Here we look for a crystal among 13 crystals of space group Fmmm with a density of 4.5 g/cm³, within 0.4 g/cm³, calculating the density with PBEsol in GPAW 26.7.0 candidate by candidate.

Each candidate's mean atomic mass is already available, as listed here.

| candidate | mean atomic mass (u) |
|---|---|
| Ti8Si7Ge | 40.76 |
| SiSn | 73.40 |
| AlInCu | 68.45 |
| SiGeO4 | 27.45 |
| MnHg2Ge2 | 120.28 |
| Co7Ir | 75.59 |
| NbReB | 96.64 |
| InTlAsBr | 118.51 |
| ScCoSn | 74.20 |
| CoNiB | 42.81 |
| Pt6Si2Ge | 144.36 |
| In2Sn2IBrO6 | 64.15 |
| Ta2V | 137.61 |

In earlier results for crystals of space group Fmmm, the ones with a higher mean atomic mass mostly had a higher density as well. This serves as a guide for the search.

1. First up is AlInCu, with a result of 6.7 g/cm³.
2. Too high. Moving to a lower mean atomic mass, the next choice is CoNiB (42.81 u), which yields 8.4 g/cm³.
3. This does not follow the rule of thumb: CoNiB moves away from the target. Other factors besides the mean atomic mass play a part, so more candidates are tried. To bring the value down, a crystal with a lower mean atomic mass is needed. SiGeO4, with a mean atomic mass of 27.45 u, gives 2.3 g/cm³.
4. The last two results, joined by a straight line, suggest a mean atomic mass of about 32.99 u. Next is therefore Ti8Si7Ge, at 40.76 u, the nearest remaining candidate, giving 4.7 g/cm³.

That matches 4.5 g/cm³ within the tolerance, so this crystal is the one sought, found after four runs.